At which biaxial strain in the (111) plane does the volume per atom of ScNiSb (half-Heusler) reach 18.446 Å³, within 0.020 Å³? PBEsol calculations in Quantum ESPRESSO answer this. No setting other than -0.5, 0, +0.5 and +1 % can be run.

The first run, at +1 %, gives 18.517 Å³.

It is known that stretching a crystal usually gives it more volume. The value so far is too high, so the search continues with +0.5 %, which yields 18.395 Å³. No available setting reaches 18.446 Å³ within tolerance. The target lies between the results for +0.5 % and +1 %, and +0.5 % is the closer, at 18.395 Å³. A linear estimate places the target at about +0.71 %.